**SiGe2C (Pmn2_1): density of states near the Fermi level as controlled by share of Ge replaced by Sn**

Target: a density of states near the Fermi level of 0.330 states/eV per atom ± 0.005 states/eV per atom for SiGe2C (Pmn2_1). The setting varied is share of Ge replaced by Sn, and each run is an r2SCAN calculation in VASP 6.6.1. The available settings are limited to 0, 37.5, 50, 87.5 and 100 %.

Starting at 0 %, the value obtained is 0.231 states/eV per atom.

An undershoot at the very first run, which used the outermost setting, leaves a single direction open. Moving one step in that direction, to 37.5 %, gives 0.269 states/eV per atom.

On a straight-line estimate the target falls at about 98 %, so the next run is at the nearest setting, 100 %. It gives 0.328 states/eV per atom.

This is within the tolerance of the target, so the search ends here.